Here are 14 films that contain copper. We want one whose surface energy comes to 2.271 J/m², within 0.040 J/m². Candidates are calculated one after another with EAM in LAMMPS 22 Jul 2025. Previous work has computed the mean nearest-neighbour distance for each candidate. The table collects these values.

| candidate | crystal structure | film | mean nearest-neighbour distance (Å) |
|---|---|---|---|
| Al2CuAg(11-20) | P-6m2 | 4.3 Å | 2.64 |
| NiCu6(100) | C2/m | 8.4 Å | 2.52 |
| NiCu3(110) | Pmmm | 4.1 Å | 2.50 |
| AlCu(11-20) | R-3m | 6.9 Å | 2.57 |
| TiAlCu(11-20) | P3m1 | 5.6 Å | 2.63 |
| CuAu(110) | P4/mmm | 10.3 Å | 2.64 |
| Al3Cu4(100) | C2/m | 12.7 Å | 2.56 |
| Al3Cu3Ag(11-20) | R3m | 6.9 Å | 2.61 |
| FeCu4(10-11) | R-3m | 8.8 Å | 2.50 |
| Al2CuAg2(001) | Immm | 6.8 Å | 2.69 |
| Al4NiCu2(11-20) | R3m | 4.1 Å | 2.58 |
| Co2Cu(001) | P2/m | 12.3 Å | 2.49 |
| Co9Cu(010) | Amm2 | 6.3 Å | 2.47 |
| Cu2Ag(10-10) | P-3m1 | 4.7 Å | 2.53 |

Past calculations on films that contain copper point to a trend. A larger mean nearest-neighbour distance mostly comes with a lower surface energy. This guides the choice of candidates.

We start with Al2CuAg2(001). The calculation gives 1.246 J/m². That is too low, so the next candidate should have a smaller mean nearest-neighbour distance. The choice is NiCu6(100), whose mean nearest-neighbour distance is 2.52 Å. It gives 2.217 J/m². The result falls short. We turn to a crystal with a smaller mean nearest-neighbour distance: FeCu4(10-11), at 2.50 Å. Its result is 1.683 J/m². With FeCu4(10-11), the value went the wrong way. The mean nearest-neighbour distance clearly does not tell the whole story. We continue. To bring the value up, we pick a crystal with a smaller mean nearest-neighbour distance: Co9Cu(010), at 2.47 Å. This gives 2.305 J/m². It lies within the tolerance, so this is the crystal that was sought. The search took four runs.